At what share of Se replaced by S does the lattice parameter c of Zn2TeSe (P-4m2) reach 5.8011 Å, within 0.0080 Å? Calculations with PBE+D4 in CP2K 2026.2 are used to answer this. Calculations are available only at 0, 25, 50, 75 and 100 %.

The search begins at 25 %, with a result of 5.8442 Å.
The value is above the target. Since a single run gives no direction, a second run follows at 50 %, with 5.8038 Å.
At 50 % the value is 5.8038 Å, which meets the target of 5.8011 Å. The search took two runs.